This search goes through 11 crystals of three elements, calculating the density of states at the Fermi level of each in turn with rev-vdW-DF2 in Quantum ESPRESSO, until one reaches 0.963 states/eV per atom within 0.030 states/eV per atom.

Listed below: the known mean atomic mass of all candidates.

```
candidate	structure	mean atomic mass (u)
GeSnTe2	Pmn2_1	112
ZnCdO2	P4/mmm	52
CuAsH4	Cmmm	24
WSbI	P-6m2	144
TaAlW	P-6m2	131
WBiI	P-6m2	173
CuSbH4	Cmmm	32
NbAlW	P-6m2	101
CdGeTe2	I4/mcm	110
CuBiH4	Cmmm	46
WAsI	P-6m2	129
```

The choice is guided by earlier results for crystals of three elements: where the mean atomic mass is higher, the density of states at the Fermi level is mostly higher too. Starting with CuBiH4 gives 0.210 states/eV per atom. Since the result falls short of the target, WSbI follows, with a higher mean atomic mass of 144 u, and yields 0.916 states/eV per atom. With the value too low, WBiI is tried next for its higher mean atomic mass of 173 u. Result: 0.970 states/eV per atom. This is the crystal that was looked for. It meets 0.963 states/eV per atom, and the search needed three runs.